**Matching a required mean nearest-neighbour distance within a set of crystals of four elements**

Among 12 crystals of four elements, a crystal with a mean nearest-neighbour distance of 2.21 Å (tolerance 0.04 Å) was sought. Each candidate was calculated in turn with r2SCAN+rVV10 in VASP. Known values of the mean atomic mass for the candidates are tabulated below.

| candidate | mean atomic mass (u) |
|---|---|
| WPbSe2S2 (P3m1) | 102 |
| Pb4Te2SeS (Pm) | 149 |
| InSbTe2S (R3m) | 105 |
| NiIClO8 (R3) | 32 |
| Ta2WMoSe8 (Pmm2) | 106 |
| Hf2TaNbN4 (Pmm2) | 86 |
| Sr2HfTaO6 (P4/mmm) | 63 |
| Mg2ZnSn3O6 (Pm) | 47 |
| HfCo2MoSi2 (Pmn2_1) | 75 |
| Si3GeSnC3 (P3m1) | 39 |
| TiSnPb2O6 (P4/mmm) | 68 |
| GeBiSbTe4 (Cm) | 131 |

The candidates were ordered using a trend found in earlier results for crystals of four elements: those with a higher mean atomic mass mostly had a larger mean nearest-neighbour distance.

The first candidate was Si3GeSnC3, with a mean nearest-neighbour distance of 2.00 Å.

Too low. The next candidate, Sr2HfTaO6, had a higher mean atomic mass (63 u) and gave 2.19 Å.

This crystal satisfied the criterion, and the search was closed.